The question is which of 11 crystals that contain barium comes within 0.200 of an electronic permittivity of 3.597. Calculations with PBEsol in VASP 6.6.1 check one candidate at a time. From earlier calculations, the candidates have the following minimum direct gaps:

| candidate | structure | minimum direct gap (eV) |
|---|---|---|
| Ba2SiGeN4 | I-4 | 2.6 |
| BaNaNbSnO6 | F-43m | 3.4 |
| BaCdF4 | R-3m | 4.3 |
| BaMoO4 | I4_1/a | 4.0 |
| BaHf2PbO6 | Amm2 | 3.9 |
| BaCaTi2O6 | Fm-3m | 1.8 |
| Ba2ZrTiO6 | Amm2 | 3.0 |
| BaC2 | I4/mmm | 2.1 |
| BaTiPbO4 | I4mm | 2.0 |
| KBaF3 | cubic perovskite | 4.4 |
| Ba2ScNbO6 | Amm2 | 1.5 |

The choice follows a trend seen in earlier results for crystals that contain barium. Those with a larger minimum direct gap mostly have a lower electronic permittivity.

The first calculation treats BaCdF4 and yields 2.649. The value is too low. Next comes BaNaNbSnO6, with a smaller minimum direct gap of 3.4 eV, and it gives 4.753. By a straight line through the last two results, the target lies near a minimum direct gap of 3.9 eV. Closest among those left is BaHf2PbO6 with 3.9 eV, and it gives 5.346. The rule of thumb fails for BaHf2PbO6, whose result lies further from the target. Other factors than the minimum direct gap matter too. Since the value is too high, we choose BaMoO4, whose minimum direct gap is larger at 4.0 eV. Its result is 3.679. This crystal is the one the search looks for, and the search ends after four runs.